The goal is to find, among 15 crystals that contain zinc, one with a formation energy of -1.78 eV/atom ± 0.09 eV/atom. Each candidate is calculated with PBE+D3(BJ) in SIESTA 5.4.2.

For each candidate, the volume per atom is already known from previous calculations:

| candidate | structure | volume per atom (Å³) |
|---|---|---|
| Zn5Cd3S8 | Pm | 21.312 |
| ZnIn2TeSe3 | Cm | 29.043 |
| MgZn3Se4 | Pmm2 | 24.150 |
| Zn6Te4SeS | C222 | 26.351 |
| ZnCdHgTe3 | P3m1 | 33.455 |
| MgZn3Te4 | Pmm2 | 30.329 |
| MgZnO2 | Ima2 | 12.667 |
| Ca2ZnF6 | Immm | 12.724 |
| Mg3Zn2S5 | Immm | 16.842 |
| Mg3ZnO4 | Cmmm | 9.569 |
| Mg2Zn2Cd2S5O | Cm | 20.651 |
| Zn3GaBN4 | Cc | 12.265 |
| MgZnO2 | R-3m | 9.666 |
| ZnSiN2 | R-3m | 8.615 |
| Mg2Zn2Cd2SO5 | Cm | 14.851 |

The choice of candidate follows a trend seen in earlier results for crystals that contain zinc: a larger volume per atom mostly comes with a higher formation energy.

For Mg3Zn2S5, the first candidate, the calculated formation energy is -1.35 eV/atom.

That is too high, so a crystal with a smaller volume per atom comes next: Ca2ZnF6, with a volume per atom of 12.724 Å³. It gives -3.48 eV/atom.

From a linear estimate, the target lies at a volume per atom of about 16.011 Å³. Among the candidates left, Mg2Zn2Cd2SO5 is closest with 14.851 Å³, giving -1.53 eV/atom.

Status: no hit. The results collected so far and the search rule narrow the volume per atom of the wanted crystal to between 12.724 Å³ and 14.851 Å³. None of the candidates not yet run lies inside this window. The closest value was -1.53 eV/atom, for Mg2Zn2Cd2SO5.